The aim is to find a crystal among 11 films with (11-20) faces whose electron affinity is 1.69 eV, accurate to 0.09 eV. Candidates are run one at a time with HISS in the unnamed code. The geometries used here come from an earlier relaxation with HSE06.

Earlier calculations give the following band gaps for the candidates.

```
candidate,crystal structure,film,band gap (eV)
MgZn2P2(11-20),P-3m1,9.8 Å,1.5
RbGaSbH(11-20),P3m1,10.9 Å,2.1
SrTa2O6(11-20),P-31m,5.3 Å,6.7
ZrZnN2(11-20),P3m1,9.8 Å,3.7
In4AsP3(11-20),P3m1,6.3 Å,2.0
Zn2Cd2SeS3(11-20),R3m,6.0 Å,3.3
ZnAlPS(11-20),R3m,13.4 Å,2.9
ZnSe(11-20),R3m,6.0 Å,3.5
La2MgMnO6(11-20),R-3,8.2 Å,3.7
ZnSiO3(11-20),R-3,9.5 Å,5.8
InHgPSe(11-20),R3m,6.3 Å,2.0
```

The choice is guided by earlier results for films with (11-20) faces, in which candidates with a larger band gap mostly have a smaller electron affinity.

The search begins with Zn2Cd2SeS3(11-20), giving 3.50 eV. Since the value is too high, a crystal with a larger band gap comes next. That is SrTa2O6(11-20), at 6.7 eV, and it yields 1.66 eV. This is within tolerance. The answer is SrTa2O6(11-20), with a value of 1.66 eV, found after two runs.